## Tuning the pressure to reach a chosen lattice parameter c in GaN (P6_3/mmc)

Take GaN (P6_3/mmc). We change its pressure until the lattice parameter c is 6.361 Å, within 0.040 Å. The calculations are rVV10, done in VASP 6.6.1. The catch is that runs exist for 0, 1.5, 3, 4.5 and 6 GPa and for nothing in between.

The search begins at 0 GPa, which gives 7.039 Å. Right now we are too high. From physics, pressure usually shortens the lattice parameters. So the next run should use 3 GPa. That run gives 6.524 Å. Use the last two points for a linear estimate. That gives about 3.9 GPa. The available setting nearest to it is 4.5 GPa, with 6.364 Å. This meets the target 6.361 Å within the tolerance. No more runs are needed.

Every run described above is in the next table. The rows follow the order of the runs.

```
pressure (GPa)  c (Å)
0               7.039
3               6.524
4.5             6.364
```